At which biaxial strain in the (010) plane does the band gap of LaYSiGeO7 (P1) come to 4.25 eV within 0.01 eV? This was determined from a series of PBEsol calculations performed with the unnamed plane-wave code. Runs are available at 0, +1.2, +2.4 and +3.6 % and at no other settings.

The first run, at 0 %, gives 4.33 eV.

Since the first run was made at an extreme setting and the value obtained was too high, the remaining settings all lie on one side. Of these, +2.4 % is the next, and it gives 4.26 eV. This meets the target within the tolerance, and the search is therefore complete.